### Crystals that contain nitrogen: picking a crystal with the desired minimum direct gap

The target is a minimum direct gap of 1.510 eV, with a tolerance of 0.080 eV, among 12 crystals that contain nitrogen. Each candidate is calculated separately with PBE+D3(BJ) in CP2K 2026.2. These runs start from structures that had already been relaxed with PBE.

The mean atomic mass is already known for every candidate and is listed below.

```
candidate            mean atomic mass (u)
Ba3BiN (P6_3/mmc)                   127.0
ZnGeN2 (Pna2_1)                      41.5
GaN (zinc blende)                    41.9
KSbN2O8 (R-3)                        26.4
Si5GeN8 (Pm)                         23.2
Si3Ge3N8 (Imm2)                      29.6
Cs2Zn3SeN2 (P6/mmm)                  71.1
Sr2NF (R-3m)                         52.1
Cs2Zn3SN2 (P6/mmm)                   65.3
Al2Ga6P7N (Pm)                       43.9
Al2GaInN4 (Cm)                       36.8
Al2GaAsN2 (P2_1)                     37.8
```

Earlier results for crystals that contain nitrogen show that those with a higher mean atomic mass mostly have a smaller minimum direct gap. That guides the choice of the next candidate.

1. I started with ZnGeN2 and got a minimum direct gap of 1.736 eV.
2. That is too high, so the next pick has a higher mean atomic mass: Al2Ga6P7N, with 43.9 u. It gives 0.737 eV.
3. To bring the value up, the next candidate has a lower mean atomic mass: GaN (41.9 u). The result is 1.512 eV.

With this result inside the tolerance, the search is complete after three runs.